Task: find the thickness of a film with (100) faces at which the density of states near the Fermi level of AlCoAg (I4mm) reaches 1.039 states/eV per atom, within 0.030 states/eV per atom. Calculations with PBEsol in the unnamed plane-wave code answer this. Calculations can be set up at 4.3, 5.8, 7.2 and 8.7 Å and at no other settings.

Starting at 5.8 Å gives 1.114 states/eV per atom. The result exceeds the target. A second run at 8.7 Å, to find the direction, gives 0.910 states/eV per atom. The target lies between the results at 5.8 Å and 8.7 Å. The next run, at 7.2 Å, gives 1.022 states/eV per atom. The target is met within the tolerance, which ends the search.